At what pressure does the change in volume per atom of MnBrN (P-6m2) come to -5.19 %, within 0.30 %? Calculations with rVV10 in the unnamed code answer this. The runs are restricted to 1, 2, 3 and 4 GPa.

At 4 GPa the result is -8.46 %. The next run uses 2 GPa and gives -5.00 %. It lies on the only remaining side, because the first run, at an extreme setting, was too low.

This is within the tolerance of the target, and the search ends. Interpolation between the runs places the exact value of -5.19 % at about 2.11 GPa.